The density of BaMnSb2 (I4/mmm) should come to 6.32 g/cm³, within 0.05 g/cm³. Calculations in VASP with r2SCAN show at which pressure this happens. Runs are possible only at 0, 2, 4 and 8 GPa.

Starting at 8 GPa, the calculation returns 6.77 g/cm³. With the value too high, the search turns to 4 GPa, because pressure raises the density. The run gives 6.35 g/cm³. The result is close enough to the target of 6.32 g/cm³. The search stops here.